We want to find the biaxial strain in the (0001) plane at which CoIr (R-3m) has a maximum atomic spin moment of 1.527 μB, within 0.006 μB. To find it, we use calculations with PBE, carried out in FLEUR. Calculations are available only at the following settings: -2.25, -1.5, -0.75 and 0 %.

Our starting point is 0 %, which gives 1.540 μB.

Since the first run already sat at one end of the range of settings and its value was too high, the remaining candidates all lie on one side of it. Of these, -0.75 % comes next, and it gives 1.512 μB.

The results for -0.75 % and 0 % enclose the target of 1.527 μB. These two settings are neighbours, so there is nothing in between to try, and neither result lies within the tolerance. The closest result is the one for 0 %, namely 1.540 μB. On a straight line between the two, the target corresponds to roughly -0.35 %.